For Zn3CdSeS3 (R3m), the strain along [0001] under uniaxial stress giving a volume per atom of 21.239 Å³ within 0.010 Å³ is sought by calculation (PBEsol, VASP). Settings that can be run are limited to -1.5, -1, -0.5 and 0 %.

At 0 % the first run gives 21.308 Å³. With the value too high, -0.5 % is taken next, since stretching a crystal usually gives it more volume. Obtained: 21.258 Å³. Not yet far enough. Continuing in the same direction to -1 % gives 21.208 Å³. The target 21.239 Å³ falls between the results of the neighbouring settings -1 % and -0.5 %. Neither is within tolerance. Best available: -0.5 %, 21.258 Å³. By linear interpolation the target would be reached near -0.69 %.